Density across crystals that contain tin: search for a target value

Which of 14 crystals that contain tin has a density of 7.8 g/cm³, within 0.2 g/cm³? We calculate the density for one candidate at a time with PBEsol in VASP. The following table gives the mean atomic mass of the candidates, known before the search.

```
candidate       structure  mean atomic mass (u)
Cu4SnN4             P-43m                  47.7
Zr2GeSnO8           P-4m2                  41.8
Mo2GeSnO8          P4/mmm                  42.6
Sn2NO                R-3m                  66.9
HoAuSn       half-Heusler                 160.2
Ba2HfSnSe6          P-3m1                 104.6
Ge3SnTe4             Cmmm                 105.9
Ge5SnN8               I-4                  42.4
NiAu3Sn4             P2/m                 140.6
Si6GeSn4C              Pc                  60.7
LaInRh2Sn            I4mm                 115.7
KBaNbSnO6           F-43m                  48.4
Hf2SnPb3O9           P3m1                  82.8
MgSn2Pb2Te5          P4mm                 131.4
```

The choice follows a trend in earlier results for crystals that contain tin: where the mean atomic mass is higher, the density is mostly higher as well. We start with HoAuSn, which gives 10.8 g/cm³. To bring the result down toward the target, we choose a lower mean atomic mass: Ge3SnTe4 with 105.9 u, giving 6.5 g/cm³. The last two results suggest, by a linear estimate, a mean atomic mass of about 122.3 u, so the next candidate is LaInRh2Sn (115.7 u). Its result is 8.9 g/cm³. The search ends here without a match. The results so far and the search rule place the wanted crystal at mean atomic mass between 105.9 u and 115.7 u, but none of the untried candidates falls in that range. The closest result is that of LaInRh2Sn, at 8.9 g/cm³.